**Finding a match for a given maximum atomic spin moment in films that contain palladium**

Which of these 13 films that contain palladium has a maximum atomic spin moment of 0.889 μB, within 0.090 μB? We calculate the maximum atomic spin moment one candidate at a time, using PBE in VASP 6.6.1. Before these calculations, the structures were relaxed with PBEsol.

Earlier runs already give the density of states near the Fermi level for all candidates. See the table.

```
candidate,crystal structure,film,DOS within 0.2 eV of the Fermi level (states/eV per atom)
CrPdSbAs(10-10),–,"7 Å, As at the surface",0.54
NiPd(11-20),R-3m,8.0 Å,1.58
Fe2CoPd(110),P4/mmm,3.8 Å,0.92
Ni3Pd(110),–,"8 Å, Pd at the surface",1.69
Mn2Ni3Pd3(111),–,"8 Å, Pd at the surface",1.06
Co3Pd2(0001),–,"10 Å, Pd at the surface",1.07
Fe2PdPt(110),Pmmm,4.3 Å,0.86
CoAu3Pd(100),–,"8 Å, Co at the surface",1.34
Fe2Ni3Pd3(111),–,"8 Å, Pd at the surface",0.78
Fe2Ni3PdB3(010),–,"8 Å, Pd at the surface",0.68
CrPdSbP(10-10),–,"7 Å, P at the surface",0.57
Ni6AuPd(110),–,"8 Å, Au at the surface",1.61
CoPd(10-10),R-3m,6.1 Å,1.19
```

The choice follows a trend seen in earlier results. For films that contain palladium, those with a higher density of states near the Fermi level mostly have a smaller maximum atomic spin moment.

Run 1 is CoPd(10-10). The maximum atomic spin moment comes out at 1.961 μB.

Too high, so we look for a higher density of states near the Fermi level. Ni6AuPd(110) has 1.61 states/eV per atom. It gives 0.734 μB.

A linear estimate puts the target at about 1.56 states/eV per atom in density of states near the Fermi level. The nearest candidate left is NiPd(11-20), with 1.58 states/eV per atom. Result: 0.911 μB.

This crystal fits the target 0.889 μB. The search ends here, after three runs.